I looked for the share of As replaced by Sb at which the volume per atom of Al6As5P (Pm) hits 24.6 Å³ (tolerance 0.3 Å³), using r2SCAN in VASP. Runs are only available at 0, 40, 60, 80 and 100 %.

Starting at 80 %: 26.7 Å³. That is too high, and one run doesn't tell which way to go, so I tried 60 %: 25.6 Å³. A linear estimate from the last two runs points to about 42 %, so I ran the nearest setting, 40 %: 24.5 Å³. Close enough to 24.6 Å³, so that ends the search after three runs.